A search among crystals that contain sulfur for a prescribed volume per atom

The target is a volume per atom of 30.255 Å³ ± 0.600 Å³. Among 13 crystals that contain sulfur, candidates are calculated one by one using RPBE (VASP).

Prior values of mean atomic mass for every candidate are given in the table below.

```
candidate          mean atomic mass (u)
PbS (rock salt)                   119.6
Cs2TaNbS6 (Fm-3m)                  73.2
Ni3SnPbS2 (R-3m)                   80.9
CdS (P6_3mc)                       72.2
Pb7Se3S4 (R-3m)                   129.7
VWCS (R3m)                         69.7
Cs2TaBiS6 (Fm-3m)                  84.8
Sc2SO2 (I4/mmm)                    30.8
KYS2 (R-3m)                        48.0
RbYS2 (R-3m)                       59.6
Sn2TeS (P4/mmm)                    99.3
Mg3ZnS4 (Pm-3m)                    33.3
YTlS2 (R-3m)                       89.4
```

Earlier results for crystals that contain sulfur show that a higher mean atomic mass mostly accompanies a larger volume per atom. This trend guides the choice of candidates. The search starts with Cs2TaNbS6: 24.898 Å³. The last value lies below the target. Moving to a higher mean atomic mass, Sn2TeS (99.3 u) is calculated, and 30.287 Å³ is obtained. With this result, the crystal matching the target of 30.255 Å³ is found.